The target is a mean nearest-neighbour distance of 2.272 Å for Co3NiSi8 (R-3m), with an accepted deviation of 0.001 Å. The required biaxial strain in the (0001) plane is found from a series of PBEsol calculations in VASP 6.6.1. Only the settings -3, -2, -1 and 0 % are available for runs.

The search is started at -3 %, where 2.263 Å is found. The value obtained so far is too low. Since stretching a crystal usually moves its atoms apart, the next run is made with -1 %, which gives 2.280 Å.

The last two runs are joined by a straight line, which meets the target at roughly -1.9 %. A run at -2 %, the nearest available setting, yields 2.272 Å. With this result inside the tolerance, the search is complete after three runs.